A crystal with the wanted change in volume per atom among indium-doped crystals that contain oxygen

We go through 11 indium-doped crystals that contain oxygen one at a time, computing the change in volume per atom with SevenNet-l3i5 in SevenNet 0.13.0, until one lands within 0.2 % of 1.8 %.

For each candidate, the distance to the site's neighbours is already known from earlier calculations. The table collects these values.

\begin{tabular}{lrrr}
\hline
candidate & crystal structure & defect & mean distance to neighbours (Å) \\
\hline
SiGe3O8 & P2 & In-doped, cell of 24 atoms & 2.124 \\
SrZrO3 & cubic perovskite & In-doped, cell of 40 atoms & 2.139 \\
Bi2SeO2 & I4/mmm & In-doped, cell of 25 atoms & 2.307 \\
ZnCdSn2O6 & R3 & In-doped, cell of 40 atoms & 2.206 \\
Mg2ZnO3 & P-6m2 & In-doped, cell of 48 atoms & 2.150 \\
MgCoGeO4 & Imma & In-doped, cell of 28 atoms & 2.161 \\
Sc2Ge2O7 & C2/m & In-doped, cell of 33 atoms & 2.046 \\
SiGeSn2O8 & Cmmm & In-doped, cell of 48 atoms & 2.139 \\
PbO2 & Pa-3 & In-doped, cell of 24 atoms & 2.226 \\
MgZnO2 & Cm & In-doped, −1.5\% biaxial strain in the (10-10) plane, cell of 36 atoms & 2.088 \\
Cd2GeSnO6 & R3 & In-doped, cell of 40 atoms & 2.156 \\
\hline
\end{tabular}

Within indium-doped crystals that contain oxygen, earlier results show that a larger distance to the site's neighbours mostly means a smaller change in volume per atom. The search relies on this rule for these crystals only.

The calculation for In-doped PbO2, our first pick, gives -0.4 %. We need a higher value and turn to In-doped Mg2ZnO3, with a smaller distance to the site's neighbours of 2.150 Å. It returns 1.7 %. That matches 1.8 %, and the search ends with this crystal after two runs.